# Searching crystals of space group R32 for a target band gap

Among 12 crystals of space group R32, we searched for one with a band gap of 1.91 eV, within 0.20 eV, calculating the band gap with PBE in Quantum ESPRESSO for one candidate at a time.

For each candidate, the volume per atom had been obtained in earlier calculations. These values are shown below.

```
candidate    volume per atom (Å³)
BaLaSn2O6                    15.1
ScAlO3                       10.3
MgSiO3                        8.9
YScAl2O6                     10.0
RbBe2BO3F2                   13.2
ScGaO3                       11.0
Ba2Au3Sb3O8                  16.7
CaLaSn2O6                    14.3
Hf3W3Sb2                     18.9
LaSc2BiO6                    13.5
ScInO3                       12.6
LaGa2BiO6                    12.1
```

For crystals of space group R32, earlier results indicated that the band gap was mostly smaller when the volume per atom was larger. The choice of candidates followed this trend.

1. For LaGa2BiO6, calculated first, the band gap came out as 2.39 eV.
2. As the result was too high, ScInO3 followed, with a larger volume per atom of 12.6 Å³. It gave 2.79 eV.
3. The value for ScInO3 did not follow the rule of thumb and lay further from the target. The volume per atom alone thus did not decide the outcome, and the search proceeded. To lower the result, we selected LaSc2BiO6, whose volume per atom of 13.5 Å³ was larger, and obtained 1.87 eV.

The search among crystals ended here, as this candidate matched the target within the tolerance.